# Selection of crystals that contain silicon by minimum direct gap

The target is a minimum direct gap of 0.995 eV, with a tolerance of 0.200 eV. The candidates are 9 crystals that contain silicon. The minimum direct gap comes from PW91 calculations in GPAW 26.7.0, one crystal at a time. Structures were relaxed beforehand with r2SCAN. The mean atomic mass of each candidate is already known and listed below.

| candidate | mean atomic mass (u) |
|---|---|
| Si5GeN8 (Pm) | 23 |
| Mg2In2CdSiO8 (Cm) | 39 |
| Si14GeC (P-4m2) | 30 |
| ZnAg2SiS4 (I-42m) | 55 |
| SiO2 (P3_221) | 20 |
| SiC (wurtzite) | 20 |
| Si14GeSn (P-4m2) | 37 |
| ZnSiN2 (P3m1) | 30 |
| Mg3Si2GeN6 (P31m) | 24 |

Within crystals that contain silicon, the minimum direct gap is mostly smaller where the mean atomic mass is higher. Earlier results show this trend. It guides which candidate comes next.

The first candidate is ZnSiN2. Its minimum direct gap comes out at 0.753 eV.

The value falls short. Moving to a lower mean atomic mass, the next candidate is Mg3Si2GeN6 (24 u). It gives 1.040 eV.

The crystal meets the target. No further candidates are needed.